### Matching a required transverse speed of sound within a set of crystals that contain rubidium

Calculations with PBEsol in GPAW were run one candidate at a time to find which of 12 crystals that contain rubidium gives a transverse speed of sound of 2.3 km/s within 0.1 km/s. For all candidates, the mean atomic mass was available beforehand, as listed below.

<table>
<tr><th>candidate</th><th>structure</th><th>mean atomic mass (u)</th></tr>
<tr><td>RbCl</td><td>rock salt</td><td>60.46</td></tr>
<tr><td>RbSnI3</td><td>cubic perovskite</td><td>116.98</td></tr>
<tr><td>RbH</td><td>rock salt</td><td>43.24</td></tr>
<tr><td>Rb2NaYCl6</td><td>Fm-3m</td><td>49.55</td></tr>
<tr><td>Rb4HgP2</td><td>R-3m</td><td>86.34</td></tr>
<tr><td>RbK3Na4Te4</td><td>P-43m</td><td>67.09</td></tr>
<tr><td>Rb2NaInF6</td><td>Fm-3m</td><td>42.27</td></tr>
<tr><td>RbBiSe2</td><td>R-3m</td><td>113.10</td></tr>
<tr><td>RbLiS</td><td>P6_3/mmc</td><td>41.49</td></tr>
<tr><td>RbSn2AsBr2</td><td>P-6m2</td><td>92.94</td></tr>
<tr><td>Rb2Ca2SbAs</td><td>P4mm</td><td>74.63</td></tr>
<tr><td>RbMnH3</td><td>cubic perovskite</td><td>28.69</td></tr>
</table>

The choice was guided by earlier results for crystals that contain rubidium, among which a higher mean atomic mass mostly went with a lower transverse speed of sound. Run one was done for RbSn2AsBr2 and gave 1.6 km/s. With the result too low, the search moved to a lower mean atomic mass: Rb2NaYCl6 (49.55 u), which gave 2.0 km/s. To bring the value up, a lower mean atomic mass was needed. RbMnH3, at 28.69 u, was calculated and returned 3.0 km/s. Drawing a straight line through the last two points gave a mean atomic mass of about 43.29 u. RbH, with 43.24 u, was nearest among those left and yielded 1.8 km/s. By linear estimate, the target corresponded to a mean atomic mass of about 37.18 u. RbLiS was the closest remaining match at 41.49 u and gave 2.6 km/s. Too high. The next candidate, Rb2NaInF6, had a higher mean atomic mass (42.27 u) and gave 2.3 km/s. This crystal fulfilled the target, 2.3 km/s, and the search ended after six runs.